At what strain along [111] under uniaxial stress does the uniaxial stress of GaCo (CsCl type) reach 3.733 GPa, to within 0.400 GPa? This is answered with a series of PET-MAD-S 1.6 calculations in UPET. Runs are possible at -1.6, -0.8, +0.8 and +1.6 % and at no other setting.

Starting at -0.8 % gives a value of -2.276 GPa. Because more stretching needs more tensile stress and the current value is too low, the workflow selects +1.6 % as the next setting. It returns 3.827 GPa. As this falls within the tolerance, the search is complete after two runs. For reference, interpolating between runs places exactly 3.733 GPa at around +1.563 %.